For Al2Ga3Sb5 (Cm), the share of Ga replaced by In is varied until the volume per atom is within 0.20 Å³ of 29.41 Å³. All runs use PBEsol in VASP 6.6.1. Calculations are available only at 0, 16.7, 50, 83.3 and 100 %.

A first calculation at 0 % gives 28.85 Å³. Result of the first run, at an extreme setting: too low. Settings on one side are therefore excluded, and 16.7 % is run next. It gives 29.43 Å³. This is within the tolerance, and the search ends.